**Which biaxial strain in the (001) plane gives HfSnO4 (Cmmm) the wanted strain normal to the plane**

At which biaxial strain in the (001) plane does the strain normal to the plane of HfSnO4 (Cmmm) reach -0.67 %, within 0.07 %? r2SCAN calculations in VASP 6.6.1 answer this. The accessible settings are limited to -1, -0.5, +0.5 and +1 %.

A first calculation at -1 % returns 0.68 %.

The value so far is too high. Since a crystal that is stretched in a plane usually gets thinner across it, the next run uses -0.5 %, which gives 0.33 %.

The linear estimate from the last two runs is about +0.93 %. The closest setting available is +1 %, which gives -0.63 %.

The value falls within the tolerance, and no further runs are needed.